In this part I wanted to find out at which pressure the maximum zone-centre phonon frequency without LO shift of Ga3AlAs4 (P-43m) reaches 371 cm⁻¹, within 2 cm⁻¹. To answer this I ran calculations with r2SCAN in the unnamed code. Runs were possible only at 0, 2, 4 and 6 GPa, so I had to choose from these values.

I started at 6 GPa and got 394 cm⁻¹. Since I had started at one end of the range and the result was too high, I could only move in one direction. I chose 4 GPa next, and it gave 383 cm⁻¹.

A linear estimate from the last two runs put the target at about 1.8 GPa. I could not use that value exactly, so I ran 2 GPa instead and obtained 372 cm⁻¹. The result is within the tolerance, which ended the search after three runs.